The aim here is to find the biaxial strain in the (001) plane at which the density of states near the Fermi level of TiNbSn2O6 (I4mm) comes to 0.238 states/eV per atom, within 0.004 states/eV per atom. Each step is a PBEsol calculation run in VASP 6.6.1. Since calculations could be done at -1.5, 0, +1.5 and +3 % only, the question must be answered among these values.

A first calculation at 0 % yields 0.250 states/eV per atom. We are above the target, but one result is not enough to fix the direction. A run at +3 % gives 0.326 states/eV per atom.

This went the wrong way, and the next run is therefore at −1.5 %, on the opposite side, giving 0.239 states/eV per atom. The result is therefore acceptable and no further runs are needed.